Matching a required minimum direct gap within a set of crystals of space group R3m that contain selenium

The aim is to find, among 8 crystals of space group R3m that contain selenium, one with a minimum direct gap of 0.47 eV to within 0.04 eV. I compute the minimum direct gap for one candidate at a time using r2SCAN in the unnamed plane-wave code. For each candidate, earlier calculations provide the mean nearest-neighbour distance, which I list below.

| candidate | mean nearest-neighbour distance (Å) |
|---|---|
| ScInSe2 | 2.851 |
| BeCd4Te4Se | 2.667 |
| ZnPbTeSe | 2.648 |
| ZnInAsSe | 2.497 |
| Zn2Cd3Se2S3 | 2.464 |
| GeSn4Te4Se | 2.964 |
| ZnBe3SeS3 | 2.159 |
| AgAsSeS | 2.669 |

For crystals of space group R3m that contain selenium, earlier results indicate that the minimum direct gap is mostly smaller where the mean nearest-neighbour distance is larger. This guides my choice. A first calculation for ZnPbTeSe yields 1.61 eV. Since the value is too high, the next candidate should have a larger mean nearest-neighbour distance. I take ScInSe2 (2.851 Å), which yields 1.21 eV. Too high. A crystal with a larger mean nearest-neighbour distance comes next, namely GeSn4Te4Se at 2.964 Å, which gives 0.49 eV. The value agrees with 0.47 eV within the tolerance, so this crystal is the answer to the search.